Using PET-OMat-S in UPET 0.3.1, we look for the strain along [11-20] under uniaxial stress that brings the volume per atom of Si3GeSnC3 (P3m1) to 14.21 Å³, within 0.01 Å³. Any answer must be taken from the settings that can actually be run, which are -1.6, -0.8, 0, +0.8 and +1.6 %.

We start at +0.8 %, which gives 14.28 Å³. So far the result is too high, and we know that stretching a crystal usually gives it more volume. That points to -0.8 % as the next setting. It gives 14.15 Å³. On a straight line through the two most recent points, the target would be met at about -0.06 %. The closest available setting, 0 %, gives 14.21 Å³. That is close enough to the target of 14.21 Å³, and the search stops after three runs.